Here the candidates are 10 crystals of space group Pnma that contain oxygen, and the target is a density of 5.645 g/cm³ within 0.300 g/cm³. We compute it with PBEsol in SIESTA for one crystal at a time.

As a guide we use the mean atomic mass, known for all candidates and listed below.

```
candidate,mean atomic mass (u)
ZnIn2O4,51.29
Sr2WO5,54.88
VOF,28.65
CsSO2F,43.19
ZrO2,41.07
BaO2,56.44
HfO2,70.16
WPb2O5,84.78
Ba2WO5,67.31
ZnGeO3,37.20
```

In earlier work on crystals of space group Pnma that contain oxygen, crystals with a higher mean atomic mass mostly had a higher density. We rely on this trend, within crystals of space group Pnma that contain oxygen, to pick the next candidate.

The first calculation, for WPb2O5, gives 9.941 g/cm³. That is too high, so the next candidate has a lower mean atomic mass: BaO2, with 56.44 u. It gives 5.764 g/cm³. We have found the crystal we were looking for, after two runs.